Our question is at what biaxial strain in the (11-20) plane the mean nearest-neighbour distance of ZrHfC2 (R-3m) reaches 2.327 Å, allowing a tolerance of 0.001 Å. To answer it, we run calculations with PET-OMAD-S in UPET. Only 0, +0.8, +1.6 and +2.4 % are available as settings for the runs, and any answer must be chosen from among them.

A first run at 0 % gives us 2.315 Å. Because the current value is too low, we need to push it the other way. Here a basic physical fact helps: stretching a crystal usually moves its atoms apart. Following it, we choose +1.6 % and obtain 2.322 Å. From a linear estimate based on the latest two runs, the target should be reached at about +2.74 %. We choose +2.4 % as the nearest setting and obtain 2.327 Å. The result lies within the tolerance, which means the search is finished. Reaching 2.327 Å took three runs.

It helps to see the runs side by side, so the table that follows collects them in the order we ran them.

```
strain (%)  mean nearest-neighbour distance (Å)
0                                         2.315
1.6                                       2.322
2.4                                       2.327
```